This search looked for the strain along [110] under uniaxial stress at which ZnSe (zinc blende) had a band gap of 1.10 eV, within 0.01 eV. All runs used PBEsol in VASP. Calculations were possible only at 0, +1.5, +3 and +4.5 %, so the search was restricted to these settings.

We started at 0 %, which gave 1.23 eV.

The first result, obtained at the end of the available range, was too high. Only one direction was left to search, and +3 % was tried next. It gave 1.11 eV.

This was within the tolerance, and the search ended there.